**Uniaxial stress of InTe (rock salt) versus strain along [111] under uniaxial stress: search for a target value**

We search for the strain along [111] under uniaxial stress that brings the uniaxial stress of InTe (rock salt) to 0.996 GPa, within 0.100 GPa, using AM05 calculations in SIESTA 5.4.2. The available settings are limited to -2.4, -1.2, +1.2 and +2.4 %.

A first run at -2.4 % gives -0.961 GPa. The result so far is too low. The search continues on the side indicated by the fact that more stretching needs more tensile stress, with +1.2 % giving 0.537 GPa. A straight line through the two latest results meets the target near +2.3 %, so +2.4 % is run next. It gives 1.028 GPa. This is within tolerance of the target, 0.996 GPa, and the search ends after three runs.

The runs, listed in the order in which they were made:

| strain (%) | uniaxial stress (GPa) |
|---|---|
| -2.4 | -0.961 |
| 1.2 | 0.537 |
| 2.4 | 1.028 |